Sought is the strain along [100] under uniaxial stress at which Al2CuO4 (Imma) has a volume per atom of 9.590 Å³, within 0.006 Å³. Calculations with PET-OMat-S in UPET 0.3.1 are used. The settings available for runs are limited to -3, -2, -1 and 0 %.

The calculation at −1 % yields 9.632 Å³. It is known that stretching a crystal usually gives it more volume. With the current value too high, −3 % was therefore chosen next, and 9.546 Å³ was obtained. From a straight line through the last two results, the target is expected at about −2.0 %. The run at −2 %, the nearest possible, gives 9.589 Å³. This result lies within the tolerance of the target value, so no further runs were made.

The runs are summarised in the following table, in order of execution.

| strain (%) | volume per atom (Å³) |
|---|---|
| −1 | 9.632 |
| −3 | 9.546 |
| −2 | 9.589 |